### Finding the thickness of a film with (100) faces at which Al4GaP5 (I-4) reaches a target mean nearest-neighbour distance

At which thickness of a film with (100) faces does the mean nearest-neighbour distance of Al4GaP5 (I-4) come to 2.3555 Å, within 0.0020 Å? This was determined from SevenNet-0 calculations in SevenNet 0.13.0. Only the settings 4.4, 8.7, 13.1 and 17.4 Å are accessible in the present set of runs.

We started at 13.1 Å, which gives 2.3516 Å. Being too low, the result alone does not indicate the way to go, so we tried 4.4 Å next and obtained 2.3199 Å. That step moved away from the target. Reversing direction to 17.4 Å yields 2.3564 Å. This lies within the tolerance, and the search for 2.3555 Å ended after three runs.